The question here is at which biaxial strain in the (0001) plane the density of Na2CoNiO4 (P-3m1) reaches 4.844 g/cm³, within 0.010 g/cm³. We answer it with PBEsol calculations in VASP. The available settings are limited to -1.6, -0.8, 0, +0.8 and +1.6 %.

At 0 %, the first calculation yields 4.948 g/cm³.

Our current value is too high, and stretching a crystal usually lowers its density. The search therefore moves to +0.8 %, which gives 4.895 g/cm³.

A straight line through the last two runs reaches the target at about +1.57 %. The nearest setting available is +1.6 %, which gives 4.843 g/cm³.

The result falls within the tolerance, so the search is finished after three runs.